The question is at which biaxial strain in the (001) plane the mean nearest-neighbour distance of Al3GaB2As6 (Cm) reaches 2.260 Å, within 0.001 Å. Calculations with PBE in GPAW answer it. Calculations can be performed at -1.5, -1, -0.5 and 0 % and at no other setting.

The first run is made at −1.5 %. It gives 2.249 Å. Status: the value is too low. Known relation: stretching a crystal usually moves its atoms apart. Next setting: −1 %. Result: 2.252 Å.

The last two results define a straight line. It meets the target near +0.33 %. The next run is at 0 %, the nearest available setting, and gives 2.259 Å. The condition is fulfilled. No further runs are needed.